The question is which of 9 films that contain tungsten has a surface energy of 3.45 J/m², within 0.07 J/m². We calculate the surface energy with PBEsol in VASP, one candidate at a time.

From earlier calculations, we already know the mean nearest-neighbour distance of each candidate:

```
candidate      crystal structure    film  mean nearest-neighbour distance (Å)
WMoN(11-20)                  R3m   7.2 Å                               2.0422
IrWO4(100)                  Cmmm  13.1 Å                               1.9446
WMoSi3Ge(110)               P4mm   6.8 Å                               2.5307
WMo2(010)                   Fmmm   6.7 Å                               2.6571
TiW2(0001)             CdI2 type  16.5 Å                               2.6377
W2Mo(010)                   Fmmm   8.9 Å                               2.6620
TiCuRuW(110)                P4mm   8.8 Å                               2.5262
HfWO4(101)                P4/mmm  11.4 Å                               2.0713
TaWO4(100)                  Cmmm  10.5 Å                               1.9695
```

Earlier results for films that contain tungsten show that those with a larger mean nearest-neighbour distance mostly have a higher surface energy. That gives us a way to choose the next candidate.

First we calculate IrWO4(100). The result is 1.80 J/m².

The value is below the target, so we move to TiCuRuW(110), with its larger mean nearest-neighbour distance of 2.5262 Å. It gives 2.22 J/m².

We're under the target, so the next candidate should have a larger mean nearest-neighbour distance. W2Mo(010) has 2.6620 Å, and it comes out at 3.41 J/m².

Since the result is within the tolerance of the target value, this is the crystal we wanted.